**Searching crystals of space group P4/mmm for a target transverse speed of sound**

Goal of this workflow: among 13 crystals of space group P4/mmm, find one whose transverse speed of sound is within 0.060 km/s of 3.367 km/s. The candidates are calculated one at a time in MACE 0.3.16 at the MACE-MPA-0 level.

Each candidate's mean atomic mass is available from the outset and is listed below.

| candidate | mean atomic mass (u) |
|---|---|
| ZrZn2In | 84 |
| Ca2TiPbO6 | 43 |
| Zr2CN | 52 |
| EuSnSO2 | 67 |
| TaNbSiC | 78 |
| NbP4 | 43 |
| TiCu2W | 90 |
| Sr3Hf2NbO9 | 57 |
| NbGaCo2 | 70 |
| BaZr2PbO6 | 62 |
| YPbPO | 86 |
| TaAl5CuW | 70 |
| ZrTaB2 | 73 |

Earlier results for crystals of space group P4/mmm show that those with a higher mean atomic mass mostly have a lower transverse speed of sound. This guides which candidate to try next.

First up is ZrZn2In. The calculation gives a transverse speed of sound of 2.825 km/s.

The result is below the target. Next is ZrTaB2, whose mean atomic mass is lower at 73 u, and it comes out at 3.791 km/s.

From the last two results, a linear estimate gives a mean atomic mass of about 78 u. TaNbSiC, at 78 u, is the closest remaining candidate, and the calculation gives 3.314 km/s.

This is the crystal we were looking for, and the search ends here.